### Which pressure gives Ag (fcc) the desired lattice parameter a

For Ag (fcc), we search for the pressure that gives a lattice parameter a of 4.0317 Å within 0.0030 Å. The runs use PBEsol in VASP. Calculations are available only at 0, 2, 4 and 6 GPa.

A first run at 0 GPa yields 4.0525 Å. The current result is too high. It is known that pressure usually shortens the lattice parameters. The search therefore moves to 4 GPa, which gives 4.0111 Å. The last two runs suggest, by a straight line, about 2.0 GPa. The closest setting we can use is 2 GPa. It yields 4.0309 Å. This is within the tolerance of the target, so the search stops.